An ionisation energy of 7.8 eV, to within 0.1 eV, is sought among 15 films that contain silver. Each candidate in turn is calculated with HSE06@PBE in GPAW. Before these calculations, the crystal structures were relaxed with PBE.

Values of the band gap for all candidates, obtained in earlier calculations, are collected in the table below.

```
candidate	crystal structure	film	band gap (eV)
NaAgCl2(110)	–	8 Å, Ag at the surface	3.728
AgIO4(110)	I-42m	11.1 Å	2.173
AgPS3(110)	C2/m	5.7 Å	2.750
Cs3RbAg2Au6Se6(010)	–	11 Å, Ag at the surface	1.905
TlAgSe(010)	Pnma	9.4 Å	1.885
InAgS2(110)	I-42d	4.2 Å	2.985
BaAg2SnSe4(010)	I222	11.6 Å	1.903
AgInTe2(110)	I-42d	4.6 Å	2.213
CsAgCl2(001)	Cmcm	5.8 Å	4.347
LiAgF2(110)	I-42d	7.3 Å	3.787
TlAgTe(010)	Pnma	4.9 Å	1.104
AgCl(001)	rock salt	16.8 Å	2.486
BaAg2S2(11-20)	P-3m1	6.6 Å	2.139
BaAg2SnS4(001)	I222	8.3 Å	2.301
NaAgSe(110)	–	10 Å, Ag at the surface	1.344
```

In earlier results for films that contain silver, a higher ionisation energy was mostly found where the band gap was larger. This relation, limited to films that contain silver, is used to select candidates.

The search starts with NaAgSe(110), which gives 6.2 eV. Since the result falls short of the target, AgPS3(110) is chosen next for its larger band gap of 2.750 eV. Its value is 6.5 eV. The value is too low. A crystal with a larger band gap is taken next, LiAgF2(110) (3.787 eV), and gives 7.8 eV. This is the crystal sought, as its value is close enough to 7.8 eV.